Tuning the change in volume per atom of NiSi (Pnma) by pressure

The task is to find the pressure for which the change in volume per atom of NiSi (Pnma) equals -1.305 %, allowing 0.200 %. Runs are done with PBEsol in VASP. The available settings are 1.5, 3, 4.5 and 6 GPa. No runs are possible between or beyond them.

First run at 6 GPa: -3.047 %.

A value below the target at the end of the range leaves only one direction open. The run with 3 GPa comes next and gives -1.588 %.

Not there yet, though the trend is right. The run at 1.5 GPa gives -0.811 %.

Result: no setting found. 1.5 GPa and 3 GPa bracket the target of -1.305 % but both miss it by more than the tolerance, and no setting lies between them. Best is 3 GPa (-1.588 %). Linear estimate for the target: about 2.5 GPa.